A wanted change in volume per atom sought among point defects in crystals that contain selenium

To identify which of 11 point defects in crystals that contain selenium reaches a change in volume per atom of −2.266 %, within 0.200 %, the candidates are calculated in turn with r2SCAN+D3(BJ) in VASP 6.6.1. For each candidate, the distance to the site's neighbours from earlier calculations is shown in the table.

```
candidate	crystal structure	defect	mean distance to neighbours (Å)
PtTeSe	C2/m	25% In	2.73
MoSeS	P-6m2	Bi-doped, cell of 24 atoms	2.64
WMoTeSe3	P3m1	In-doped, cell of 24 atoms	2.80
GaSe	P-6m2	25% Ir	2.44
GaIn2SeS3	P3m1	Cd-doped, cell of 28 atoms	2.70
ZrSe2	CdI2 type	Lu-doped, cell of 27 atoms	2.76
GaInTeSe	R3m	As-doped, cell of 28 atoms	2.43
BiSbTeSe2	Cm	S-doped, cell of 30 atoms	2.73
ZrSeS	P6_3mc	Sb-doped, cell of 24 atoms	2.86
BiSbTe2Se	C2/m	12.5% Br	3.08
PtSe2	CdI2 type	Rh-doped, cell of 27 atoms	2.48
```

It is known from earlier results for point defects in crystals that contain selenium that the change in volume per atom is mostly larger when the distance to the site's neighbours is larger. The search is directed accordingly.

For PtTeSe with 25% In, taken first, the change in volume per atom is found to be 3.360 %. Since the target has been exceeded, As-doped GaInTeSe is chosen for its smaller distance to the site's neighbours of 2.43 Å, and it gives −2.301 %. The target value of −2.266 % is reached with this crystal, after two runs in total.